Exercise: which of 14 crystals of three elements has an effective hole mass of 1.14 mₑ, within 0.04 mₑ? The effective hole mass is calculated one candidate at a time with r2SCAN in VASP.

The band gap of each candidate is known from earlier calculations and is listed below.

```
candidate,band gap (eV)
TiSnO3 (cubic perovskite),1.28
MgZn3O4 (Cc),1.84
SrCaSi (Pnma),0.68
CaZn2N2 (P-3m1),1.13
ZrNiO3 (R-3),2.60
B3AsP2 (Cm),1.25
Ga2InN3 (I-4m2),1.02
AlIn5As6 (Pmm2),0.40
Si4Se7S (C2),2.87
BaPbO2 (P4/mmm),0.94
CaMg3Te8 (R-3),1.58
LuYO3 (R-3c),3.68
TiSiO4 (P-3m1),3.73
ZnBeS2 (I-42d),3.58
```

For crystals of three elements, earlier results indicate that the effective hole mass is mostly larger where the band gap is larger. The choice of candidates follows this trend.

1. A first calculation, for ZnBeS2, yields an effective hole mass of 0.63 mₑ.
2. The result falls short of the target. We therefore choose TiSiO4, whose band gap is larger (3.73 eV), and obtain 1.16 mₑ.

This crystal is the one sought, and the search ends.